**Looking through films that contain cadmium for the ionisation energy we are after**

Among 11 films that contain cadmium, which one has an ionisation energy close to 5.52 eV? We accept anything within 0.06 eV. Each run is a PBEsol calculation in VASP.

Here is the band gap of each candidate. We know these from earlier calculations.

```
candidate,crystal structure,film,band gap (eV)
MgCdSeS(11-20),R3m,4.2 Å,2.63
Be4CdSe5(100),I-4m2,5.6 Å,0.77
CdTe(110),zinc blende,20.6 Å,1.03
MgZnCdO3(010),Cm,5.0 Å,1.48
Cd3Te2Se(100),Imm2,4.5 Å,1.97
CdPbTeSe(11-20),P3m1,9.2 Å,1.32
Cd2Hg3Te4Se(100),Imm2,6.8 Å,0.97
CdAs(010),–,"8 Å, As at the surface",0.66
Zn3Cd2F10(001),–,"8 Å, Cd at the surface",2.73
SrCaCd4Sb4(010),C2/m,7.0 Å,0.37
CdPb3Te4(11-20),R-3m,4.5 Å,1.12
```

We can lean on earlier results for films that contain cadmium. In those, the ionisation energy is mostly higher where the band gap is larger. So we pick candidates with that in mind.

We start with MgCdSeS(11-20). The result is 6.24 eV. Too high. We move to MgZnCdO3(010), whose band gap is smaller at 1.48 eV. That gives 5.54 eV. That result falls inside the tolerance. The search ends here with this crystal, after two runs.